Among 8 crystals that contain selenium, which one reaches a density of states near the Fermi level of 0.218 states/eV per atom, within 0.010 states/eV per atom? We calculate the density of states near the Fermi level with vdW-DF3-opt2 in Quantum ESPRESSO, candidate by candidate. Earlier calculations give the mean nearest-neighbour distance of each candidate. The table lists these values.

| candidate | structure | mean nearest-neighbour distance (Å) |
|---|---|---|
| Pt2TeSe2S | P3m1 | 2.5396 |
| Nb2PdSe2S4 | C2/m | 2.4384 |
| ZrTiSe4 | P2/m | 2.5942 |
| Cd3Te2Se | P-3m1 | 2.9384 |
| Hf2TeSe2S | P3m1 | 2.6603 |
| Sc2GeSe4 | R3m | 2.6301 |
| CuGeAsSe | R3m | 2.3839 |
| KNbSe3 | cubic perovskite | 2.7513 |

Among crystals that contain selenium, a larger mean nearest-neighbour distance mostly goes with a higher density of states near the Fermi level. Earlier results show this. It guides which candidate to try next.

First candidate: Cd3Te2Se, with a density of states near the Fermi level of 0.420 states/eV per atom. Above the target, so we move to a smaller mean nearest-neighbour distance. Sc2GeSe4 (2.6301 Å) yields 0.157 states/eV per atom. Drawing a straight line through the last two results gives about 2.7016 Å for the mean nearest-neighbour distance. Of those left, Hf2TeSe2S (2.6603 Å) is nearest: 0.219 states/eV per atom. This is the crystal we wanted. No further candidates are needed.